One at a time, candidates from 12 crystals of space group P4/mmm are calculated with RPBE in GPAW until one shows a formation energy of −0.3597 eV/atom, within 0.0700 eV/atom.

Earlier calculations give the mean nearest-neighbour distance of each candidate, as listed below.

<table>
<tr><th>candidate</th><th>mean nearest-neighbour distance (Å)</th></tr>
<tr><td>HfTiN2</td><td>2.22</td></tr>
<tr><td>ZrHfN2</td><td>2.29</td></tr>
<tr><td>FeSn2</td><td>2.78</td></tr>
<tr><td>TaWGe4</td><td>2.75</td></tr>
<tr><td>HfCrN2</td><td>2.21</td></tr>
<tr><td>Al2Cu</td><td>2.54</td></tr>
<tr><td>Co2Cu</td><td>2.41</td></tr>
<tr><td>HfRuN2</td><td>2.23</td></tr>
<tr><td>TaWSi4</td><td>2.66</td></tr>
<tr><td>Ga2Fe</td><td>2.58</td></tr>
<tr><td>ZrVC2</td><td>2.22</td></tr>
<tr><td>TaNbC2</td><td>2.25</td></tr>
</table>

Since earlier results for crystals of space group P4/mmm mostly pair a larger mean nearest-neighbour distance with a higher formation energy, the candidates are chosen accordingly. First, FeSn2 is calculated. Its formation energy comes out as 0.1551 eV/atom. Too high a result calls for a smaller mean nearest-neighbour distance. The choice falls on TaWSi4, whose mean nearest-neighbour distance is 2.66 Å, and it gives −0.3383 eV/atom. It is thus the crystal that was looked for.